Among 13 crystals that contain aluminium, we search for one with a band gap of 3.2 eV, within 0.1 eV. Candidates are calculated one at a time with PBEsol+D3(BJ) in VASP. The underlying structures come from a prior relaxation with PBE.

Each candidate's mean atomic mass is already available, as listed below.

| candidate | mean atomic mass (u) |
|---|---|
| SrAlGa3 (I-4m2) | 64.8 |
| Al2CS (R3m) | 24.5 |
| AlGaInAs3 (Imm2) | 72.7 |
| AlGa2As2N (I-4m2) | 55.0 |
| AlN (zinc blende) | 20.5 |
| Al2Ga3As5 (Imm2) | 63.8 |
| AlInO3 (Cc) | 38.0 |
| Al3BN4 (P-43m) | 18.5 |
| Al2InN3 (P3m1) | 35.1 |
| SrAl3Ga (I-4m2) | 47.7 |
| AlInAs2 (R3m) | 72.9 |
| Zn2Al3GaO8 (Cm) | 29.2 |
| Al2InP2N (P3m1) | 40.8 |

In crystals that contain aluminium, earlier results link a higher mean atomic mass mostly to a smaller band gap. This trend guides which candidate comes next.

We start with AlGa2As2N, which gives 0.0 eV. Too low, so we move to a lower mean atomic mass: Al3BN4, with 18.5 u, gives 3.2 eV. This is within tolerance of the target, 3.2 eV, so this crystal is the one sought. The search took two runs.